The aim is to find the share of In replaced by Al at which GaInSbAs (P2) has a band gap of 0.82 eV, within 0.03 eV. Method: HSE06 in VASP. Before these calculations, each structure was relaxed with PBEsol. The search is limited to 0, 33.3, 66.7 and 100 %, as runs at other settings are not possible.

At 33.3 % the result is 0.47 eV. The result is too low, and a single run cannot tell which way to move. At 0 % it is 0.17 eV. The last two results, joined by a straight line, hit the target at about 72 %. A run at 66.7 %, the nearest setting, gives 0.69 eV. The direction holds, so the next run continues to 100 %. It gives 0.83 eV. Close enough to the target. Search finished after four runs.